Calculations with r2SCAN in VASP were used to find the biaxial strain in the (001) plane at which Cs2GaFeS4 (C2) has a band gap of 1.52 eV, within 0.01 eV. All structures used here had first been relaxed with LDA. The answer has to be looked for among -3, -1.5, 0, +1.5 and +3 %, since runs are possible at these settings only.

The first run, at 0 %, gave 1.55 eV. Too high a value was obtained, and one run does not show which way to go. A second run at −3 % gave 1.49 eV. A straight line through the last two runs reaches the target at about −1.5 %. The nearest available setting, −1.5 %, was run next and gave 1.52 eV. This agrees with the target of 1.52 eV within the tolerance. In total, three runs were made.